We wish to know the strain along [010] under uniaxial stress at which the volume per atom of ZrCr4Mo3N8 (Cm) comes to 8.98 Å³, give or take 0.01 Å³. Calculations with PBEsol, carried out in the unnamed code, will settle the question. The settings at which a run can be made are -3.6, -2.4, -1.2 and 0 %, and none besides.

The first run, at 0 %, gives 9.15 Å³. Our value is too high at this stage. Since stretching a crystal usually gives it more volume, the next setting to try is -1.2 %, and it gives 9.09 Å³. A linear estimate from the last two runs puts the target at roughly -3.4 %. The nearest setting we can use is -3.6 %, and there the result is 8.98 Å³. That result is close enough to the target of 8.98 Å³, and the search ends after three runs.